This section searches for the biaxial strain in the (100) plane that gives MgZn3Cd2O6 (Cm) a volume per atom of 13.8 Å³, with a tolerance of 0.1 Å³. All runs use MACE-MPA-0+D3(BJ), as implemented in MACE 0.3.16. Calculations are available only at 0, +1.2, +2.4 and +3.6 %.

The first run, at 0 %, gives 13.4 Å³. Given that stretching a crystal usually gives it more volume and that the present value is too low, the next run uses +2.4 %. Its result is 13.6 Å³. The value moved toward the target without reaching it. A run further on, at +3.6 %, gives 13.8 Å³. With this result inside the tolerance, the search is complete after three runs.

All runs from this section are summarized below in chronological order.

| strain (%) | volume per atom (Å³) |
|---|---|
| 0 | 13.4 |
| 2.4 | 13.6 |
| 3.6 | 13.8 |